We seek, among 14 crystals of space group I-42d that contain sulfur, one whose lattice parameter a is 6.015 Å within 0.030 Å, calculating the lattice parameter a of one candidate at a time with HSE06 in the unnamed code. Each candidate, with its mean atomic mass, which is already known:

```
candidate	mean atomic mass (u)
GeS2	45.58
SiS2	30.74
AlCuS2	38.66
AgGaS2	60.43
LiGaS2	35.20
GaAuS2	82.70
NaInS2	50.48
Cd2SeS	83.96
LiBS2	20.47
CuInS2	60.62
AlAuS2	72.02
Ga2SiS	49.90
AlAgS2	49.74
AgBS2	45.70
```

Trend for crystals of space group I-42d that contain sulfur from earlier results: higher mean atomic mass, mostly larger lattice parameter a. The candidates are chosen accordingly.

The first candidate is LiBS2. Its lattice parameter a: 5.337 Å.

The result falls short of the target. Next: AlAuS2, whose mean atomic mass is higher (72.02 u). Result: 5.622 Å.

Too low, so a crystal with a higher mean atomic mass is next: Cd2SeS, with mean atomic mass 83.96 u. It gives 6.016 Å.

This crystal is the one sought, and the search ends.